Which of 11 crystals of space group P3m1 has a volume per atom of 13.548 Å³, within 0.600 Å³? The volume per atom is calculated with PBEsol in VASP 6.6.1, one candidate at a time.

The candidates are listed below together with their known mean atomic mass.

```
candidate,mean atomic mass (u)
VCr7N8,33
CdCu7O8,43
MgHg7Se2S6,111
YAl2GaN4,34
B3P2N,18
Cd8Te4SeS3,99
MgZn2CdS4,49
Co2RhIr,103
BaSr4Ta2Nb2O15,53
TiNbAl2W2C2,73
TaNb4CrN6,57
```

Among crystals of space group P3m1, those with a higher mean atomic mass have mostly been found to have a larger volume per atom as well. The choice is guided accordingly. The search is begun with B3P2N, for which 9.706 Å³ is obtained. As the value lies below the target, YAl2GaN4 is selected, having a higher mean atomic mass of 34 u. It gives 12.352 Å³. A straight line through the last two results puts the target at a mean atomic mass of about 41 u. Of the candidates left, CdCu7O8 comes nearest, at 43 u. It gives 11.601 Å³. The result for CdCu7O8 moved away from the target, contrary to the rule of thumb, so the mean atomic mass is evidently not the only factor. The search is continued. As the value lies below the target, BaSr4Ta2Nb2O15 is selected, having a higher mean atomic mass of 53 u. It gives 13.437 Å³. This crystal is accordingly taken as the one that was looked for, and no further crystals are examined.